The question is at which biaxial strain in the (110) plane the transverse speed of sound of BAs (zinc blende) reaches 4.93 km/s, within 0.01 km/s, and PBEsol calculations in Quantum ESPRESSO are used to find it. Only -1.2, 0, +1.2 and +2.4 % are available as settings for the runs.

Starting at 0 %, the calculation yields 4.95 km/s.
That is too high, and since a single run does not show which way to go, a second run was made at +2.4 %, giving 4.89 km/s.
A linear estimate from the last two results points to roughly +0.8 %. Running at +1.2 %, the nearest setting to that, gives 4.93 km/s.
That falls within the tolerance, so no further runs are needed.